Our aim is a volume per atom of 22.058 Å³ for CdGeP2 (I-42d), within 0.009 Å³, by choosing the strain along [100] under uniaxial stress. We find the right setting through PET-MAD-S 1.6+D3(BJ) calculations done with UPET. Calculations can be run only at the settings -1.5, -0.75, 0, +0.75 and +1.5 %.

At 0 %, the first calculation yields 22.142 Å³. The result is too high. Physics helps with the next choice here: stretching a crystal usually gives it more volume. Following this, we move to -1.5 %, which gives 22.056 Å³.

That lies close enough to the target of 22.058 Å³, and the search is complete after two runs. Between the runs, a value of exactly 22.058 Å³ would be expected at roughly -1.465 %.